# Searching crystals of space group P6/mmm for a chosen maximum zone-centre phonon frequency without LO shift

The target is a maximum zone-centre phonon frequency without LO shift of 169.36 cm⁻¹, within 20.00 cm⁻¹, and the candidates are 8 crystals of space group P6/mmm. Calculations with PET-MAD-S 1.6 in UPET are run for one of them at a time. For each candidate the volume per atom is known from earlier calculations, and the values are as follows.

| candidate | volume per atom (Å³) |
|---|---|
| ZrB2 | 10.263 |
| Li2La | 26.538 |
| HfAl2 | 17.435 |
| LiZnC12 | 12.445 |
| TiB2 | 8.543 |
| HfB2 | 9.775 |
| Ti | 17.124 |
| ThZn2 | 21.530 |

Earlier results for crystals of space group P6/mmm show that those with a larger volume per atom mostly have a lower maximum zone-centre phonon frequency without LO shift, and this guides the choice. We start with HfAl2, which gives 391.03 cm⁻¹. That is too high, so we turn to a crystal with a larger volume per atom: ThZn2, whose volume per atom is 21.530 Å³. It gives 171.08 cm⁻¹. This is the crystal we were looking for, and the search ends here.